To settle which biaxial strain in the (0001) plane yields a mean nearest-neighbour distance of 2.3333 Å for Co3IrSi4 (R3), within 0.0010 Å, a series of PBE calculations was run in VASP 6.6.1. Because runs can only be performed at -3, -2, -1 and 0 %, the question comes down to choosing among these settings.

The first run, at 0 %, gives 2.3447 Å.

It is known that stretching a crystal usually moves its atoms apart. Since the value found so far is too high, the search shifts accordingly to -2 %, where the result is 2.3338 Å. That is within the tolerance, so the search ends there, after two runs.